Tuning the density of LiFePO4 (Pnma) by biaxial strain in the (001) plane

The question addressed here is what biaxial strain in the (001) plane gives LiFePO4 (Pnma) a density of 3.502 g/cm³, allowing a deviation of 0.005 g/cm³. It is answered by calculations with PET-OMat-S in UPET. Calculations are available only at -1, -0.5, 0, +0.5 and +1 %.

At 0 %, the initial calculation yields 3.477 g/cm³.

So far the value is too low. It is known that stretching a crystal usually lowers its density. The search therefore continues with -0.5 %, and the result is 3.502 g/cm³.

This agrees with the target of 3.502 g/cm³ within the tolerance, and the search ends after two runs.